Our target is a band gap of 0.6 eV, within 0.1 eV, among 9 crystals of space group P6_3/mmc. The band gap is calculated one crystal at a time with HSE03 in VASP. The structures used here had already been relaxed with r2SCAN. Each candidate's mean atomic mass is known in advance, and the table lists it.

| candidate | mean atomic mass (u) |
|---|---|
| Zn4AlGaO7 | 36 |
| Ge | 73 |
| GaInSe3 | 84 |
| GaInS3 | 56 |
| NaAgCO3 | 32 |
| Zn4AlInO7 | 40 |
| BaTiO3 | 47 |
| BaTiTe3 | 114 |
| ScZn4AlO7 | 34 |

For crystals of space group P6_3/mmc, earlier results suggest a simple rule: a higher mean atomic mass mostly means a smaller band gap. We follow it here. The first candidate is GaInSe3, and its band gap comes out as 0.0 eV. Below the target, so we choose Ge, whose mean atomic mass of 73 u is lower, and obtain 0.3 eV. Going by a straight line through the last two points, a mean atomic mass of about 62 u should hit the target. The nearest candidate left is GaInS3 (56 u), giving 0.7 eV. This crystal meets the target, and we stop after three runs.